Which biaxial strain in the (001) plane gives YScO3 (Pnma) a volume per atom of 12.78 Å³, within 0.03 Å³? Calculations with MACE-MPA-0 in MACE settle this. Only 0, +1.5, +3 and +4.5 % are available as settings for the runs.

We start at 0 % and get 12.53 Å³. The current value is too low. Physics tells us that stretching a crystal usually gives it more volume. On that basis we pick +1.5 % next and get 12.76 Å³. This meets the target of 12.78 Å³ within the tolerance, which ends the search after two runs.